The question addressed by these PBEsol calculations in VASP is at which strain along [001] under uniaxial stress the volume per atom of ZnSnP2 (I-42d) equals 22.09 Å³, within a tolerance of 0.02 Å³. Only the settings -3, -1.5, 0, +1.5 and +3 % were available for the runs.

The search begins at 0 %, with a result of 22.30 Å³. At this point the result is too high. It is known that stretching a crystal usually gives it more volume. This points the search toward -1.5 %, where the value is 22.19 Å³. According to a straight line through the previous two runs, the target lies at about -2.9 %. At -3 %, the setting closest to this, the calculation gives 22.09 Å³. Since this falls within the tolerance, the search is finished.